Finding a crystal with a set elastic constant C11 among crystals that contain caesium

This search covers 15 crystals that contain caesium. The target is an elastic constant C11 of 40.5 GPa, with a tolerance of 4.0 GPa, and I calculate the candidates singly with PET-MAD-S 1.6 in UPET. The table below gives the volume per atom of each candidate, as known from earlier calculations.

| candidate | volume per atom (Å³) |
|---|---|
| Cs2HF (R-3m) | 29.3 |
| CsZnBi (P4/nmm) | 35.9 |
| Cs2AuSbCl6 (P4/mmm) | 32.0 |
| Cs2AgAsCl6 (Fm-3m) | 28.4 |
| CsCdCl3 (cubic perovskite) | 29.0 |
| Cs2AuAsCl6 (P4/mmm) | 29.0 |
| Cs2Rb2PBr (R-3m) | 49.1 |
| CsWN2F (P4/mmm) | 14.4 |
| Cs2WCl6 (Fm-3m) | 29.8 |
| Cs2PtCl6 (Fm-3m) | 30.7 |
| CsZnF3 (cubic perovskite) | 15.0 |
| Cs2NaYCl6 (Fm-3m) | 31.0 |
| CsTiTlCl6 (P3m1) | 28.8 |
| CsLuF4 (R-3m) | 17.7 |
| Cs2NaScCl6 (Fm-3m) | 28.9 |

I used a trend from earlier results for crystals that contain caesium. Those with a larger volume per atom mostly have a lower elastic constant C11.

Starting with CsWN2F, I get 429.3 GPa for the elastic constant C11. Since the result is too high, I moved to Cs2Rb2PBr, whose volume per atom is larger at 49.1 Å³. The result is 17.0 GPa. The value is too low. So the next pick is CsZnBi, whose volume per atom is smaller, at 35.9 Å³. It gives 34.5 GPa. A straight line through the last two results puts the target at a volume per atom of about 31.4 Å³. Of the remaining candidates, Cs2NaYCl6 comes nearest (31.0 Å³), and it gives 43.1 GPa. With this result, I have found the crystal I was looking for, after four runs.